Screening of crystals that contain carbon for a target minimum direct gap

Target: a minimum direct gap of 2.227 eV within 0.200 eV, among 10 crystals that contain carbon. Each candidate was calculated individually with PBEsol using GPAW 26.7.0. Prior to these calculations, the crystal structures were relaxed with PBE. Known values of the mean atomic mass for the candidates are as follows.

\begin{tabular}{lrr}
\hline
candidate & structure & mean atomic mass (u) \\
\hline
CoCO3 & R-3c & 23.79 \\
VTlC2 & R3m & 69.84 \\
Ca2SiCO6 & R32 & 21.62 \\
SiC2N4 & Cc & 15.45 \\
ScZnInC2 & P-4m2 & 49.84 \\
PbCO3 & Pnma & 53.44 \\
Si4SnC5 & P3m1 & 29.11 \\
SiCO4 & I-4 & 17.35 \\
NaLi3C2O6 & C2/m & 13.65 \\
Si3CO8 & Fmm2 & 18.69 \\
\hline
\end{tabular}

Within crystals that contain carbon, earlier results link a higher mean atomic mass to a smaller minimum direct gap in most cases. The candidates were chosen on this basis.

For NaLi3C2O6, the first candidate, the calculated minimum direct gap is 3.912 eV.

The result is too high. The next candidate, Si4SnC5, has a higher mean atomic mass (29.11 u) and gives 2.106 eV.

This crystal is the one sought, and the search ends after two runs.